## Search among crystals that contain sulfur for a set minimum direct gap

Among 12 crystals that contain sulfur, we look for a minimum direct gap of 1.94 eV within 0.10 eV, calculating one candidate after another with LDA in VASP. Before these calculations, all structures were relaxed with a different method, PBEsol.

The following table gives the known mean atomic mass for all candidates.

```
candidate          mean atomic mass (u)
ZnS (zinc blende)                    49
ZrHf3S8 (I-42m)                      74
MgIn2S4 (spinel)                     55
GeSnTeS (R3m)                        88
CsLaS2 (R-3m)                        84
Zn3HgS4 (Cm)                         66
Li2H6SeSO10 (P1)                     15
CdSO3 (P2_1/m)                       38
SrCu2S2 (I4/mmm)                     56
Zn3SeS2 (Imm2)                       57
InS (Pnnm)                           73
Y2GeS4 (I-4m2)                       54
```

Among crystals that contain sulfur, a higher mean atomic mass has mostly gone with a smaller minimum direct gap in earlier results, and the search uses this as a guide.

1. We begin with Zn3SeS2, which gives 1.61 eV.
2. Too low. The next choice is ZnS, whose mean atomic mass of 49 u is lower, and its result is 2.00 eV.

That meets the target of 1.94 eV within the tolerance. The search ends here, after two runs.